## A target density among crystals that contain niobium

Using UPET 0.3.1 with PET-OMat-S, the workflow calculates the density of 10 crystals that contain niobium one by one until it finds a value of 5.918 g/cm³, within 0.300 g/cm³. Each candidate's mean atomic mass is already known and serves as a guide. The values are listed below.

| candidate | structure | mean atomic mass (u) |
|---|---|---|
| NbAs2 | C2/m | 81 |
| NbAlRhMo | P4mm | 80 |
| LiNbO3 | P2_1/c | 30 |
| Hf2TaNbGe4 | Pmmm | 115 |
| NbBiO4 | P-4m2 | 61 |
| HfTaNb2N4 | P2/m | 75 |
| Ta2NbCN2 | Imm2 | 82 |
| TiNbO4 | I-4m2 | 34 |
| TiNbAl3Ni3 | R3m | 50 |
| NbWC2 | R-3m | 75 |

Earlier results for crystals that contain niobium indicate that a higher mean atomic mass mostly goes with a higher density, and the workflow uses this to choose among the candidates. For Ta2NbCN2, the first crystal calculated, the density is 11.573 g/cm³. With the last result too high, TiNbO4 is chosen next for its lower mean atomic mass of 34 u. Its calculation gives 4.404 g/cm³. The linear estimate from the last two results is a mean atomic mass of about 44 u. Among those left, TiNbAl3Ni3 lies closest (50 u) and gives 5.983 g/cm³. With this value the crystal meets the requirement, and no further candidates need to be calculated.